### Searching crystals that contain indium for a given band gap

The task is to pick, from 12 crystals that contain indium, a crystal whose band gap is 2.9 eV, within 0.1 eV. The band gap is computed with revPBE in GPAW, one candidate after another. The atomic positions and cell shapes were taken from a prior PBEsol relaxation.

The table below lists the mean atomic mass of each candidate, which is known in advance.

```
candidate            mean atomic mass (u)
Al3Ga4InSb8 (P1)                    90.55
Ga2In4Sb3As3 (Amm2)                 99.06
InAu (R-3m)                        155.89
GaInSb2 (Cm)                       107.02
In4SbAsP2 (P1)                      89.74
ScInSi2O7 (C2/c)                    29.81
In4AsP3 (P-43m)                     78.39
ScIn2BiO6 (P-3m1)                   57.96
InAgO2 (R-3m)                       63.67
MgIn2GeO6 (P4/mmm)                  42.26
ScIn3Cu4O8 (P2/m)                   48.22
InBAsP (P3m1)                       57.88
```

To choose the next candidate, it helps that for crystals that contain indium a higher mean atomic mass has mostly gone with a smaller band gap in earlier results.

1. For the first calculation I took Ga2In4Sb3As3. The result is 0.0 eV.
2. This is too low. Going to a lower mean atomic mass leads to MgIn2GeO6, at 42.26 u, which gives 0.0 eV.
3. Since the result is too low, I moved to a crystal with a lower mean atomic mass, namely ScInSi2O7 (29.81 u), which gives 3.6 eV.

After three runs, the search ends without a match. Going by the results so far and the rule that guided the search, the crystal we want should have a mean atomic mass between 29.81 u and 42.26 u, but none of the candidates left untried falls in that range. The closest result was that of ScInSi2O7, at 3.6 eV.